The aim is to identify the biaxial strain in the (10-10) plane for which the Fermi velocity of Cd2AsI (R-3m) equals 6.429 ×10⁵ m/s to within 0.004 ×10⁵ m/s. This is addressed by calculations with SIESTA at the PBEsol level. The settings accessible to the calculations are restricted to -2, -1, 0, +1 and +2 %.

Starting at 0 %, the calculation yields 6.402 ×10⁵ m/s. The result falls short of the target. The direction of change cannot be inferred from one run alone, so a second run is made at -1 %. It gives 6.332 ×10⁵ m/s. The direction of the last step proved wrong. A calculation at +2 %, on the other side, gives 6.427 ×10⁵ m/s. This is within the tolerance of the target, 6.429 ×10⁵ m/s, and the search was ended after three runs.